The hunt for a set Debye temperature among crystals of three elements

Which of 14 crystals of three elements has a Debye temperature of 519 K, within 20 K? Calculations with vdW-DF-C09 in SIESTA 5.4.2, one candidate at a time, can find out. Already on hand for all candidates is the mean atomic mass, given below.

\begin{tabular}{lrr}
\hline
candidate & structure & mean atomic mass (u) \\
\hline
MgGeN2 & R-3m & 31.24 \\
Ge3Te2Se & P3m1 & 92.01 \\
Cs2HgS & Heusler & 124.62 \\
NiAuBi2 & P-3m1 & 168.41 \\
ZnCu3O4 & Pm-3m & 40.00 \\
GaAlAs2 & R3m & 61.64 \\
Al2PN & R3m & 24.74 \\
RbTlH2 & P4/mmm & 72.97 \\
Ag2PbS2 & P-3m1 & 97.41 \\
FeNiPd2 & P2/m & 81.84 \\
TaCuO3 & R-3c & 58.50 \\
GaBP2 & R3m & 35.62 \\
LaScO3 & P-6m2 & 46.37 \\
Sr2SiO4 & I4/mmm & 38.19 \\
\hline
\end{tabular}

Guided by earlier results for crystals of three elements, the search relies on the finding that those with a higher mean atomic mass mostly show a lower Debye temperature.

The search starts with RbTlH2, which gives 173 K. Since the value is below the target, Al2PN follows, its mean atomic mass of 24.74 u being lower. It returns 606 K. A linear estimate aims at a mean atomic mass of about 34.43 u, and GaBP2, at 35.62 u, is the nearest candidate remaining. It gives 600 K. Since the value is above the target, LaScO3 follows, its mean atomic mass of 46.37 u being higher. It returns 368 K. Going by a straight line through the last two results, the target should sit at a mean atomic mass of about 39.37 u. Next comes ZnCu3O4 (40.00 u), giving 463 K. Below the target, then. Next in line is Sr2SiO4, chosen for its lower mean atomic mass of 38.19 u, and it gives 586 K. In the end, no crystal turned up. Between 38.19 u and 40.00 u is where the mean atomic mass of the sought crystal ought to fall, according to both the rule behind the search and the values obtained so far, but every candidate not yet tried lies outside that band. The best near miss was ZnCu3O4, at 463 K.